### A screen of point defects in crystals that contain tantalum for a given substitution energy

We search among 11 point defects in crystals that contain tantalum for one with a substitution energy of 3.18 eV. A difference of 0.20 eV is allowed. Each candidate is calculated in turn with PET-OMat-S+D3(BJ) in UPET.

We already have the distance to the site's neighbours for all candidates from earlier calculations. They are listed below.

```
candidate,crystal structure,defect,mean distance to neighbours (Å)
TaNO,P2_1/c,"C-doped, cell of 24 atoms",2.1086
KLiTaNbO6,R3,"Ba-doped, cell of 40 atoms",2.8363
TaInO4,P2/c,"Re-doped, cell of 24 atoms",1.9842
Li7TaO6,R3,"Na-doped, cell of 28 atoms",2.1813
Ta2Nb2AsP3,C2,"Se-doped, cell of 32 atoms",2.5786
TaP,I4_1md,"Zr-doped, cell of 36 atoms",2.5614
TaNbAsP,Pc,"Hf-doped, cell of 32 atoms",2.5959
KNaTaNbO6,Pmmm,"Ti-doped, cell of 40 atoms",1.9846
ScTaPb2O6,Amm2,"Al-doped, cell of 30 atoms",1.8101
TaNbP2,Imm2,"S-doped, cell of 36 atoms",2.5179
Ta2O5,Pbam,"Zr-doped, cell of 28 atoms",2.0324
```

For point defects in crystals that contain tantalum, earlier results link distance to the site's neighbours and substitution energy. Where the distance to the site's neighbours is larger, the substitution energy is mostly lower. This helps us pick candidates.

The search begins with Hf-doped TaNbAsP, which gives -0.45 eV. This lies below the target. So we move to a smaller distance to the site's neighbours. C-doped TaNO has 2.1086 Å and gives 3.70 eV. The straight line through the last two results reaches the target at a distance to the site's neighbours of about 2.1697 Å, and Na-doped Li7TaO6 (2.1813 Å) is closest among those left. It gives 1.47 eV. The search ends here without a match. From the results so far and the rule behind the search, the wanted crystal should have a distance to the site's neighbours between 2.1086 Å and 2.1813 Å. No untried candidate falls in that range. The closest result was that of C-doped TaNO, at 3.70 eV.